Targeting a given effective electron mass within crystals that contain antimony

The candidates are 14 crystals that contain antimony, and the target is an effective electron mass of 0.43 mₑ, within 0.01 mₑ. Calculations with r2SCAN in VASP 6.6.1 treat them one at a time.

The following table collects the band gap of each candidate from earlier calculations.

```
candidate      structure  band gap (eV)
K2CuSb              Cmcm          1.336
Al2GaIn2SbAs4         Cm          0.839
Mg6Sb3As            R-3m          0.535
Be2SiSnSbAs3          P1          0.559
AlGaIn4Sb2P4          Cm          0.880
LiIn3Sb2Te2        P-4m2          0.575
Al2GaSbAs2         I-4m2          1.332
Li12Bi3Sb          Pm-3m          0.827
RhIrSb2Se2          P2_1          0.964
AlGa3SbAs3            Cm          0.801
Na2BiSbO6             R3          2.149
Al2GaInSb4         P-42m          0.595
Al3Sb2As            Imm2          1.332
AlGa5Sb4As2           C2          0.645
```

Within crystals that contain antimony, those with a larger band gap have mostly shown a larger effective electron mass in earlier results, and the selection follows this rule.

The first candidate is RhIrSb2Se2, with an effective electron mass of 0.34 mₑ. With the result below the target, the search moves to a larger band gap and takes Al2GaSbAs2 (1.332 eV), which gives 0.20 mₑ. The step to Al2GaSbAs2 led away from the target, against the rule of thumb, so the band gap cannot be the whole story. The search carries on. The next candidate, Na2BiSbO6, has a larger band gap of 2.149 eV, chosen because the last result was too low. Its result is 0.45 mₑ. The next candidate, K2CuSb, has a smaller band gap of 1.336 eV, chosen because the last result was too high. Its result is 0.43 mₑ. With this result the crystal sought is found, and no further candidates are examined.